**Searching among crystals of two elements for a given mean nearest-neighbour distance**

The problem is to find which of 11 crystals of two elements has a mean nearest-neighbour distance of 2.6789 Å, within 0.0200 Å. The mean nearest-neighbour distance is calculated with PET-OMAD-S in UPET 0.3.1, for one candidate at a time. We have at our disposal the mean atomic mass of each candidate, listed in the table below.

| candidate | mean atomic mass (u) |
|---|---|
| PtSi (P2_13) | 111.6 |
| SiGe3 (C2/m) | 61.5 |
| IrRu (R-3m) | 146.6 |
| TaSi (Pnma) | 104.5 |
| YAu2 (I4/mmm) | 160.9 |
| NbH2 (fluorite) | 31.6 |
| PtGe2 (Pnnm) | 113.4 |
| V3Cr (Fm-3m) | 51.2 |
| Ru2N (R-3m) | 72.0 |
| MgCu3 (R-3m) | 53.7 |
| NbC (P6_3mc) | 52.5 |

Earlier results for crystals of two elements show that those with a higher mean atomic mass mostly have a larger mean nearest-neighbour distance as well. This guides the choice of the next candidate.

For YAu2, the first candidate, the mean nearest-neighbour distance is found to be 2.9761 Å. The result exceeds the target. We therefore turn to PtGe2, whose mean atomic mass is lower at 113.4 u, and obtain 2.4975 Å. From a linear estimate based on the last two results, the target should lie at a mean atomic mass of about 131.4 u. The nearest candidate left is IrRu (146.6 u), which gives 2.6848 Å. This crystal is therefore the one sought, and the search ends here.